Target: a strain normal to the plane of -1.612 % for Zr2NbV2Re (C2/m), within 0.400 %. Setting: biaxial strain in the (010) plane. Method: PBE in CP2K. The available settings are limited to -3, -1.5, +1.5 and +3 %.

We start at -1.5 %, which gives 1.791 %. +3 % comes next, because the value is too high and a crystal that is stretched in a plane usually gets thinner across it. This run gives -3.660 %. Using a straight line through the two latest runs, the estimate is about +1.3 %. The nearest setting available is +1.5 %. Result: -1.819 %. That is within tolerance of the target, so the search stops here after three runs.